# Matching a required formation energy among crystals of space group P3m1

Among 11 crystals of space group P3m1, one with a formation energy of -0.4386 eV/atom to within 0.0500 eV/atom is sought. Each candidate in turn is calculated with SevenNet-0+D3(BJ) in SevenNet. Earlier calculations give the mean nearest-neighbour distance of each candidate, as listed below.

<table>
<tr><th>candidate</th><th>mean nearest-neighbour distance (Å)</th></tr>
<tr><td>LiPO2</td><td>1.800</td></tr>
<tr><td>HgCdTe2</td><td>2.831</td></tr>
<tr><td>La3YO6</td><td>2.375</td></tr>
<tr><td>In4TeSe2S</td><td>2.673</td></tr>
<tr><td>Y3ScAl4In4N12</td><td>2.206</td></tr>
<tr><td>Ga8Se5S3</td><td>2.420</td></tr>
<tr><td>MgZnCd2O4</td><td>2.036</td></tr>
<tr><td>Ga4TeSe2S</td><td>2.455</td></tr>
<tr><td>MgZnCd2Se4</td><td>2.547</td></tr>
<tr><td>Sb2TeSe</td><td>2.943</td></tr>
<tr><td>MgZnCd2S4</td><td>2.424</td></tr>
</table>

Among crystals of space group P3m1, a larger mean nearest-neighbour distance has mostly gone together with a higher formation energy in earlier results, and the choice of candidates follows this trend.

First, MgZnCd2S4 is calculated. Its formation energy comes out as -0.9119 eV/atom.

Since the value is too low, MgZnCd2Se4 is chosen next for its larger mean nearest-neighbour distance of 2.547 Å. It yields -0.7475 eV/atom.

A linear estimate from the last two results places the target near a mean nearest-neighbour distance of 2.778 Å. The closest remaining candidate is HgCdTe2, at 2.831 Å, which yields -0.2320 eV/atom.

A straight line through the last two results puts the target at a mean nearest-neighbour distance of about 2.717 Å. Among the crystals left, In4TeSe2S comes nearest, with 2.673 Å, and it gives -0.4459 eV/atom.

With this result the search is complete after four runs, and this crystal is the one sought.